In this section, the share of In replaced by Ga was sought at which the mean nearest-neighbour distance of InSe (single layer) reached 2.4753 Å to within 0.0060 Å. The runs were made with PBEsol in the unnamed plane-wave code. No settings other than 0, 16.7, 50, 83.3 and 100 % could be used for the runs.

At 100 %, the first calculation yielded 2.4447 Å. The opening run sat at the limit of the available settings and fell short of the target. With every remaining setting lying on one side, 50 % followed and gave 2.4919 Å. The last two runs, joined by a straight line, pointed to about 68 %. The next run was therefore made at 83.3 %, the nearest setting available, and gave 2.4635 Å. The results for 50 % and 83.3 %, two neighbouring settings, bracketed the target of 2.4753 Å without either lying within the tolerance, so no setting was found. The closest result, 2.4635 Å, came from 83.3 %. A linear estimate put the crossing at about 69 %.